# Searching among crystals that contain copper for a given band gap

We are given 8 crystals that contain copper and wish to find one whose band gap lies within 0.060 eV of 0.789 eV. The band gap is computed for a single candidate at a time, with PBE+U in the unnamed code.

The mean atomic mass of each candidate is already known and is given in the table below.

```
candidate,structure,mean atomic mass (u)
GaInCu2O4,P-3m1,47.0
Cu2TeSe,P-6m2,83.4
ScAlCu2O4,P-3m1,32.9
AlInCu2O4,P-3m1,41.6
Cu2SeO,P-6m2,55.5
GaCuSe2,I-42d,72.8
ScGaCu2O4,P-3m1,38.2
Cu2SeS,P-6m2,59.5
```

We are guided by earlier results for crystals that contain copper: within this group, a higher mean atomic mass mostly goes with a smaller band gap. The first candidate is Cu2SeS, whose band gap comes out at 0.000 eV. The target has not been reached, and so the next choice is AlInCu2O4, with a lower mean atomic mass (41.6 u). This gives 1.431 eV. A linear estimate from the last two results points to a mean atomic mass of roughly 49.6 u. Among those not yet tried, GaInCu2O4 lies nearest with 47.0 u, and we obtain 0.830 eV. This crystal is therefore the one we wanted, found after three runs.